**Selecting from crystals of space group P4mm by density of states near the Fermi level**

Among 8 crystals of space group P4mm, one with a density of states near the Fermi level of 0.412 states/eV per atom (tolerance 0.010 states/eV per atom) is sought. The density of states near the Fermi level is calculated candidate by candidate using WC in Quantum ESPRESSO 7.5. These calculations start from structures that had already been relaxed with r2SCAN.

The table below gives the known mean atomic mass of every candidate.

```
candidate  mean atomic mass (u)
HfTaV2Ge2                101.10
ZrTaV2Ge2                 86.55
NbSnPb2O6                 72.20
Ba2VBiN4                  73.83
Ba2VPN4                   51.58
NbCr2MoN2                 53.48
TaV2MoGe2                 87.34
TiTaV2Ge2                 79.33
```

For crystals of space group P4mm, previous results suggest that the density of states near the Fermi level is mostly higher when the mean atomic mass is higher, and the candidates are chosen with this in mind.

1. The search starts with TaV2MoGe2, which gives 0.763 states/eV per atom.
2. Too high, so NbCr2MoN2 is chosen next for its lower mean atomic mass of 53.48 u. Its result is 0.421 states/eV per atom.

This crystal is therefore the one that was looked for, and no further candidates need checking.